We search 10 crystals that contain caesium for a minimum direct gap of 7.43 eV within 0.20 eV, calculating each candidate separately with PBE in GPAW. All structures use geometries that PBEsol relaxed beforehand. Each candidate comes with a known mean atomic mass, listed below.

```
candidate                  mean atomic mass (u)
CsInMo2O8 (P-3m1)                          47.3
Cs2SeBr6 (Fm-3m)                           91.6
Cs2LiScCl6 (R-3m)                          53.0
CsRbPb2Br6 (P4/mmm)                       111.2
Cs2ScTlCl6 (Fm-3m)                         72.8
Cs2PtC2 (P-3m1)                            97.0
CsAgPb2Br6 (P4/mmm)                       113.5
Cs2ZrF6 (P-3m1)                            52.3
CsCaF3 (cubic perovskite)                  46.0
Cs2IBrO6 (Cm)                              56.9
```

The search draws on a trend from earlier results: crystals that contain caesium with a higher mean atomic mass mostly have a smaller minimum direct gap. We start with Cs2SeBr6, whose minimum direct gap comes out as 2.10 eV. Too low, so we choose CsCaF3, whose mean atomic mass is lower at 46.0 u. Its result is 7.31 eV. With this result inside the tolerance, the search is complete.